The task is to find the biaxial strain in the (001) plane at which the mean nearest-neighbour distance of TiMoP (Pmn2_1) reaches 2.442 Å, within 0.001 Å. We answer this with PET-MAD-S 1.6 calculations in UPET. Only the settings -1.2, 0, +1.2 and +2.4 % can be used for runs.

Our first setting is 0 %. The result is 2.455 Å.

So far the result is too high, and stretching a crystal usually moves its atoms apart. The search therefore moves to −1.2 %, on the side that corrects this, and obtains 2.442 Å. This meets the target within the tolerance, and the search is complete after two runs.